Formation energy among crystals that contain niobium

The question addressed here is which of 13 crystals that contain niobium has a formation energy of -0.603 eV/atom, within 0.070 eV/atom. The formation energy is calculated for one candidate at a time with LDA in VASP. Each candidate's mean atomic mass has been determined previously and is shown below.

| candidate | mean atomic mass (u) |
|---|---|
| TaNbWMo3 (Cmm2) | 124 |
| Ta2Nb4C3 (Cm) | 86 |
| TaNbWP3 (P3m1) | 92 |
| NbRuCN (P-6m2) | 55 |
| ScNbCo2Bi2 (R3m) | 112 |
| YNbSi2O8 (I-4) | 30 |
| Ti3NbPt2 (Pmc2_1) | 104 |
| Zr2Nb3N5 (R-3m) | 53 |
| TiNbCo4 (F-43m) | 63 |
| NbCoRuMo (Pmmm) | 87 |
| TaNbCN (P4/mmm) | 75 |
| NbAlN2 (R-3m) | 37 |
| HfNbCN (P-6m2) | 74 |

For crystals that contain niobium, the mean atomic mass and the formation energy have been found to rise together in most cases, which informs the selection of the next candidate.

The search begins with TaNbCN, for which the calculation gives -1.004 eV/atom. Since the value falls short of the target, the search turns to a crystal with a higher mean atomic mass, namely Ta2Nb4C3 (86 u). The result is -0.568 eV/atom. This crystal thus satisfies the condition of the search, which ends here.